To find the share of S replaced by Se at which MnPtS4 (single layer) has a lattice parameter a of 3.659 Å (within 0.009 Å), I did a series of PBE runs with VASP 6.6.1. I should mention that I'm limited to 0, 25, 50, 75 and 100 %, and runs at any other setting aren't possible.

To begin with I did a run at 75 % and got 3.600 Å. Since the result is below the target and one run says nothing about the direction, I ran a second calculation at 25 %, which came to 3.508 Å. Since the last step took the value further from the target, I switched to 100 %, on the other side, which gave 3.653 Å. That falls within the tolerance, so no further runs were needed.